The question is which of 16 crystals of space group R-3m that contain selenium has a density of 8.5 g/cm³, within 0.1 g/cm³. I calculated the density with LDA in SIESTA 5.4.2, one candidate at a time.

The table lists the mean atomic mass of each candidate, which was known beforehand:

```
candidate,mean atomic mass (u)
Ge2SeS,64
Cd4Te3Se,114
GeSnSe2,87
AgSbSe2,97
MgPbSe2,97
Bi2Te2Se,150
InAgSe2,95
NaCrSe2,58
Sn2SeS,87
ZnCdSe2,84
Bi2TeSe2,141
Sn5Se3S2,89
SnPbSe2,121
AgAsSe2,85
Pb2TeSe,155
AgBiSe2,119
```

For crystals of space group R-3m that contain selenium, earlier results suggest that those with a higher mean atomic mass mostly have a higher density too. That helps narrow down which candidate to try.

1. The first candidate is Sn5Se3S2, and its density comes out at 5.9 g/cm³.
2. Too low. Moving to a higher mean atomic mass, the next candidate is Bi2Te2Se (150 u), which gives 7.9 g/cm³.
3. Too low means going to a higher mean atomic mass. For Pb2TeSe (mean atomic mass 155 u) the result is 8.4 g/cm³.

This one meets the target of 8.5 g/cm³, so the search ends here after three runs.